# Determination of the share of Pd replaced by Pt required for a given Debye temperature of CrPd4 (I4/m)

The target is a Debye temperature of 266.70 K for CrPd4 (I4/m), with a tolerance of 0.80 K. The share of Pd replaced by Pt is varied between runs, each calculated with r2SCAN in the unnamed code. At settings other than 0, 25, 62.5, 75 and 100 %, no runs could be done.

The search begins at 62.5 %, where the result is 275.03 K. The result exceeds the target, and one run alone does not show which way the setting should change. A second run at 0 % gives 282.31 K. The last step went in the wrong direction. The next run is therefore at 75 %, on the other side, and gives 274.51 K. The change was in the right direction but insufficient, so the setting is moved further to 100 %. This gives 266.44 K. With this value the tolerance is met, and the search is complete. Interpolation between the runs places a value of exactly 266.70 K at about 99.2 %.